### A search over crystals of space group R-3 that contain oxygen for a given median optical transition energy

The question here is which of 9 crystals of space group R-3 that contain oxygen has a median optical transition energy of 5.868 eV, within 0.300 eV. The median optical transition energy is calculated with r2SCAN in VASP 6.6.1, one candidate at a time. From earlier calculations, the band gap of each candidate is already known. Here they are:

```
candidate  band gap (eV)
VCuO3                0.7
VAgO3                1.6
La2AlInO6            4.9
VAuO3                0.7
La2AlGaO6            4.8
TiNiO3               2.1
Ba2TaBiO6            2.9
Mn3MoO6              0.3
ZnGeO3               3.1
```

In earlier results for crystals of space group R-3 that contain oxygen, the ones with a larger band gap were mostly also the ones with a higher median optical transition energy, and that guided the order of the search. Starting with ZnGeO3, the result was 10.659 eV. That is too high, so the next candidate has a smaller band gap: VCuO3, with 0.7 eV. It gave 1.540 eV. A linear estimate from the last two results points to a band gap of about 1.8 eV. I took VAgO3, the nearest of those left with 1.6 eV, and got 3.837 eV. Drawing a straight line through the last two results, the target should lie near a band gap of 2.4 eV. The closest remaining candidate is TiNiO3 (2.1 eV), which gave 6.043 eV. That matches the target of 5.868 eV within the tolerance, so this is the crystal I was looking for. It took four runs to find it.